The aim is to identify the biaxial strain in the (10-10) plane for which the volume per atom of NbSi2 (P6_222) equals 15.506 Å³ to within 0.050 Å³. This is addressed by calculations with UPET at the PET-OMat-S level. The set of settings for which runs are possible is limited to -1.5, 0, +1.5 and +3 %.

The search is started at 0 %, which yields 14.805 Å³.

Because stretching a crystal usually gives it more volume, and the current value is too low, the search was moved to +3 %. There, 15.489 Å³ was obtained. The target of 15.506 Å³ is met at +3 %, where 15.489 Å³ is obtained.